Which share of Si replaced by Sn gives SiC (wurtzite) the mean nearest-neighbour distance I wanted

To find the share of Si replaced by Sn that brings the mean nearest-neighbour distance of SiC (wurtzite) to 1.88 Å (within 0.02 Å), I ran a series of SevenNet-l3i5 calculations in SevenNet. My runs are limited to 0, 33.3, 50, 83.3 and 100 %, with nothing in between.

First I tried 83.3 %. That gives 2.06 Å. That is too high, and one run doesn't tell me which way to go, so I made a second run at 50 %. It gives 1.97 Å. That moves toward the target but falls short, so I pushed on to 33.3 %. The result is 1.95 Å. The change was in the right direction, just too small, so the next run was at 0 %, which gives 1.89 Å. That is within the tolerance, so I stopped there.